This section finds the biaxial strain in the (010) plane giving Zr2HfNiSi4 (Pm) a mean nearest-neighbour distance of 2.478 Å, within 0.001 Å, using r2SCAN calculations in VASP. The permitted settings are -2.25, -1.5, -0.75 and 0 %. No other values can be requested.

The first run, at -1.5 %, gives 2.474 Å. Value so far: too low. Physically, stretching a crystal usually moves its atoms apart. The search therefore moves to 0 %, with the result 2.482 Å. A straight line through the last two runs reaches the target at about -0.75 %. The nearest available setting is -0.75 %, which gives 2.478 Å. This value meets the target within the tolerance, and the search is finished after three runs.